The task is set for Sc2TaVO8 (I-4). At which biaxial strain in the (001) plane does its volume per atom come to 10.855 Å³, within 0.020 Å³? Calculations with MACE-MPA-0 in MACE 0.3.16 are used to answer this. No settings other than -3, -2, -1 and 0 % can be used for the runs.

At 0 %, a first value of 11.177 Å³ is obtained.
-2 % is chosen next. The reason is that the current value is too high and stretching a crystal usually gives it more volume. The run at -2 % gives 10.943 Å³.
A straight line through the last two runs reaches the target at about -2.8 %. The nearest available setting is -3 %. It gives 10.842 Å³.
This is within the tolerance, and the search ends.